Here the question is which crystal among 13 crystals of space group Amm2 reaches a density of states near the Fermi level of 0.47 states/eV per atom, within 0.02 states/eV per atom. We calculate the density of states near the Fermi level candidate by candidate with rSCAN in VASP. All calculations start from structures that were relaxed with PBE in a previous step.

For each candidate we already know the mean atomic mass, as listed below.

```
candidate    mean atomic mass (u)
GaIn3Ag3Au                 116.85
Al3B5C                      16.33
TaRe2Mo2P5                  90.01
In3B5C                      45.61
Ba2NbFeO6                   51.94
PdB3P3                      33.11
Ni5CuBi2                    96.87
Zr3CoPd2Ge3                 84.81
Mg3B5C                      15.44
Ni3Cu3Sn2                   75.52
Ti3CoPd2Ge3                 70.36
Al2B2SbN3                   29.92
NbFePb2O6                   65.91
```

Since earlier results for crystals of space group Amm2 show that those with a higher mean atomic mass mostly have a higher density of states near the Fermi level, we let the mean atomic mass guide our choice.

1. Our first choice is In3B5C. Its density of states near the Fermi level is 0.20 states/eV per atom.
2. Too low. A crystal with a higher mean atomic mass should bring us closer, so we try Zr3CoPd2Ge3 with 84.81 u, which gives 0.47 states/eV per atom.

The search among the crystals is complete, since this one meets the target of 0.47 states/eV per atom.